Selecting from crystals that contain selenium by maximum zone-centre phonon frequency without LO shift

Find which of 14 crystals that contain selenium has a maximum zone-centre phonon frequency without LO shift within 10.00 cm⁻¹ of 275.24 cm⁻¹. Each candidate is calculated in turn, using PET-OMat-S in UPET 0.3.1. For reference, earlier calculations provide the mean nearest-neighbour distance of every candidate:

| candidate | structure | mean nearest-neighbour distance (Å) |
|---|---|---|
| ZnPb2Te2Se | I4mm | 2.8675 |
| Li3AuSe2 | Cmme | 2.4007 |
| Al3AsSe3 | R3m | 2.5862 |
| Na3TaSe4 | I-43m | 2.6747 |
| Mg2GaCuSe4 | I-42m | 2.4927 |
| ZnAu2SnSe4 | I-42m | 2.5625 |
| Ta3Te5Se | Cm | 2.7232 |
| CdCuAgSnSe4 | I-4 | 2.5173 |
| TaAlSe2O2 | Cmmm | 2.2040 |
| Ge2SeS | R-3m | 2.7644 |
| ScInGeSe4 | I-4m2 | 2.7347 |
| CdHgSnSe3 | P3m1 | 2.7396 |
| Zn5TeSe2S2 | I-4m2 | 2.4538 |
| HgPb3Se4 | R-3m | 3.0395 |

Earlier results for crystals that contain selenium show that those with a larger mean nearest-neighbour distance mostly have a lower maximum zone-centre phonon frequency without LO shift. This guides the choice. We begin with ScInGeSe4, which gives 247.00 cm⁻¹. Below target, so the next candidate has a smaller mean nearest-neighbour distance. This is Ta3Te5Se, at 2.7232 Å, giving 225.83 cm⁻¹. The result for Ta3Te5Se moved away from the target, against the rule of thumb, so the mean nearest-neighbour distance is not all that counts. The search continues. Since the value falls short of the target, we choose a smaller mean nearest-neighbour distance: Na3TaSe4 (2.6747 Å), which gives 254.56 cm⁻¹. Too low, so Al3AsSe3 is tried next, with its smaller mean nearest-neighbour distance of 2.5862 Å. Result: 271.66 cm⁻¹. We have found the crystal matching 275.24 cm⁻¹, after four runs.